## A hunt through crystals that contain lithium for a given formation energy

Which of 14 crystals that contain lithium has a formation energy of -1.25 eV/atom, within 0.08 eV/atom? We calculate the formation energy of one candidate at a time with SevenNet-l3i5 in SevenNet. From earlier calculations, the volume per atom of each candidate is known. The values are as follows.

```
candidate     structure  volume per atom (Å³)
NaLiO2             P3m1                 10.98
Li2NbBiO6            R3                 12.39
Li4AlGa2InO8         C2                 12.05
Li2VSe2           P-4m2                 21.06
Li2Au3F6           C2/m                 14.28
LiNbO2             P3m1                 10.55
NaLiTe2        P6_3/mmc                 28.60
LiLaTa2O6        P4/mmm                 13.15
Li2Au3H6           C2/m                 12.57
LiTa2AgO6           R32                 11.79
LiMg2In2Ni3       P-4m2                 15.31
Rb2LiOs2O6          R-3                 15.19
Li2AgSbBr6        Fm-3m                 34.82
Li2AuAsTe4        P-42m                 29.87
```

In earlier results for crystals that contain lithium, candidates whose volume per atom is larger mostly have a formation energy that is higher. This guides which one the search tries. First up is LiNbO2, yielding -2.12 eV/atom. That is too low, so we pick a crystal with a larger volume per atom: Li2VSe2, with 21.06 Å³. It gives -0.84 eV/atom. A linear estimate places the target at a volume per atom of about 17.69 Å³. The candidate nearest to that is LiMg2In2Ni3, at 15.31 Å³, and it gives -0.24 eV/atom. Here the rule of thumb fails: LiMg2In2Ni3 lands further from the target, and the volume per atom proves only a rough guide. The search continues. To bring the value down, we try LiTa2AgO6, with a volume per atom of 11.79 Å³, which is smaller. It returns -2.32 eV/atom. A straight line through the last two results puts the target at a volume per atom of about 13.60 Å³. Of the remaining candidates, LiLaTa2O6 comes nearest with 13.15 Å³, and it gives -2.71 eV/atom. The result for LiLaTa2O6 moves away from the target, against the rule of thumb, so the volume per atom is not all that counts. The search continues. Since the value lies below the target, we choose Rb2LiOs2O6 for its larger volume per atom, 15.19 Å³. Its result is -1.21 eV/atom. With -1.21 eV/atom, Rb2LiOs2O6 hits the target of -1.25 eV/atom. The search takes six runs.